Which of these 9 crystals that contain indium has a mean nearest-neighbour distance of 2.676 Å, within 0.030 Å? I calculated the mean nearest-neighbour distance one candidate at a time with PBEsol in Quantum ESPRESSO 7.5. The mean atomic mass is already known for each candidate:

| candidate | structure | mean atomic mass (u) |
|---|---|---|
| In2BAsN2 | Imm2 | 57.23 |
| Nb6InCd | Pm-3 | 98.08 |
| Cs2AlInBr2Cl4 | I4/mmm | 70.92 |
| AlIn3As4 | Pmmm | 83.89 |
| Y2AlInN4 | P2/m | 46.96 |
| In6PN5 | P3m1 | 65.83 |
| InN | WC type | 64.41 |
| Li3In2 | R-3m | 50.09 |
| InB2AsP2 | P3m1 | 45.55 |

Earlier results for crystals that contain indium show that those with a higher mean atomic mass mostly have a larger mean nearest-neighbour distance as well. That guides which candidate to try.

1. First candidate: In2BAsN2. Its mean nearest-neighbour distance comes out at 1.859 Å.
2. Too low. Going to a higher mean atomic mass, I picked Nb6InCd (98.08 u), which gives 2.691 Å.

That is the one. Finished after two runs.